**Choosing the biaxial strain in the (001) plane for a target band gap in Ti3Pt3SiGe2 (I-4m2)**

For Ti3Pt3SiGe2 (I-4m2), we search for the biaxial strain in the (001) plane that gives a band gap of 0.612 eV, with a tolerance of 0.020 eV. The calculations use PBE in CP2K. Calculations are limited to this set: 0, +1.5, +3 and +4.5 %.

The first setting is +3 %, which gives 0.716 eV. We are above the target and do not yet know which way to go, so we also run at +4.5 %. That gives 0.611 eV. At +4.5 % the value is 0.611 eV, which is close enough to 0.612 eV. This took two runs.